The search covers 13 crystals that contain carbon and stops at one whose effective electron mass is 0.31 mₑ, within 0.04 mₑ. Calculations use PBEsol in the unnamed code, one candidate per run.

The following table lists the band gap for each candidate, taken from earlier calculations.

```
candidate            band gap (eV)
MnCdC2O6 (R-3)                1.75
Y2C3N6 (C2/m)                 2.36
K4TiCO6 (C2)                  3.71
SiSnC2 (P3m1)                 1.58
SnCO4 (P2)                    1.78
SiSn5C6 (P31m)                1.49
YAlCO (P6_3mc)                1.35
Na3LiC2O6 (Cm)                3.89
Ca3MgC8 (Immm)                1.65
Li4GeCO6 (C2)                 4.21
Be2C (antifluorite)           1.08
CO2 (P6_222)                  6.27
ScInC3N6 (R3c)                2.70
```

The choice of candidate follows a trend from earlier results for crystals that contain carbon: where the band gap is larger, the effective electron mass is mostly larger as well.

1. For K4TiCO6, the first candidate, the result is 0.62 mₑ.
2. The result lies above the target. Next is Y2C3N6, whose band gap of 2.36 eV is smaller, and the calculation gives 0.78 mₑ.
3. Against expectation, Y2C3N6 moves the result away from the target. Since band gap does not account for everything, the search proceeds. With the value too high, Be2C follows, with a smaller band gap of 1.08 eV. It yields 0.30 mₑ.

This crystal meets the target of 0.31 mₑ, found after three runs.